The task is to find, among 11 crystals that contain molybdenum, one with an elastic constant C11 of 179.1 GPa, within 20.0 GPa. Candidates are calculated one by one with PET-OMat-S in UPET. Below is the volume per atom for each candidate, taken from earlier calculations.

| candidate | structure | volume per atom (Å³) |
|---|---|---|
| TiMo2 | I4/mmm | 15.843 |
| MoB | I4_1/amd | 10.380 |
| Ta3Mo3C4 | P3m1 | 12.326 |
| ZrMoTe8 | P422 | 30.516 |
| ZrNb2Mo3N6 | P3m1 | 10.874 |
| Ta3MoN2 | P3m1 | 13.264 |
| WMoN2 | P-3m1 | 10.125 |
| Li2MoGeO6 | R-3 | 9.766 |
| MoSi2C3 | P6_3mc | 11.234 |
| W3MoN4 | P3m1 | 11.902 |
| W3Mo5N8 | P3m1 | 10.173 |

Among crystals that contain molybdenum, earlier results link the two properties. When the volume per atom is larger, the elastic constant C11 is mostly lower. The choice follows this. First candidate: ZrNb2Mo3N6, giving 366.3 GPa. Since the result is too high, the next candidate has a larger volume per atom. This is TiMo2, with 15.843 Å³. Its result: 311.5 GPa. The result is above the target. So the next pick is ZrMoTe8, with a larger volume per atom of 30.516 Å³. It gives 69.6 GPa. The search ends without a match. The results so far and the search rule place the wanted volume per atom between 15.843 Å³ and 30.516 Å³. No untried candidate has a volume per atom in that range. The closest result was that of ZrMoTe8, at 69.6 GPa.